**Search over biaxial strain in the (001) plane for a prescribed mean nearest-neighbour distance in Mg3ZnS4 (Pm-3m)**

The aim is to find the biaxial strain in the (001) plane at which the mean nearest-neighbour distance of Mg3ZnS4 (Pm-3m) equals 2.5515 Å to within 0.0030 Å. Calculations were performed with PBEsol in VASP. The computed settings are restricted to -2.25, -1.5, -0.75 and 0 %.

Starting at -1.5 %, the calculation gives 2.5314 Å.

It is known that stretching a crystal usually moves its atoms apart. As the value so far is too low, the next run used -0.75 % and yielded 2.5507 Å.

This meets the target within the tolerance, so the search terminates.